## NiCu4AgSn2 (Pm): the biaxial strain in the (010) plane for a given volume per atom

Wanted is the biaxial strain in the (010) plane at which the volume per atom of NiCu4AgSn2 (Pm) comes to 14.55 Å³, give or take 0.02 Å³. The answer comes from calculations with r2SCAN in VASP. The available settings are limited to -0.8, 0, +0.8 and +1.6 %.

A first calculation at +1.6 % yields 14.80 Å³. So far the value is too high. It is known that stretching a crystal usually gives it more volume. This points to +0.8 % as the next setting. The result is 14.68 Å³. The linear estimate from the last two runs is about -0.07 %. The next run uses the nearest available setting, 0 %, and gives 14.56 Å³. The result is close enough to the target. No further runs are needed.